The target is a transverse strain of -0.26 % for Ni3PtSi4 (Cmc2_1), within 0.05 %, and the variable to adjust is the strain along [010] under uniaxial stress. Each run was a calculation with WC in SIESTA. For this part of the report, the only settings that could be modelled were -1.6, -0.8, +0.8 and +1.6 %.

At +1.6 %, the first calculation gives -0.53 %. It is known that a crystal that is stretched in one direction usually shrinks across it. As the result up to this point was too low, this pointed towards -0.8 %, which gave 0.25 %.

A linear estimate from the last two runs puts the target at roughly +0.77 %, so the next run was at +0.8 %, the closest setting available. It gives -0.27 %. Since this is within the tolerance, the search stopped at this point, having taken three runs.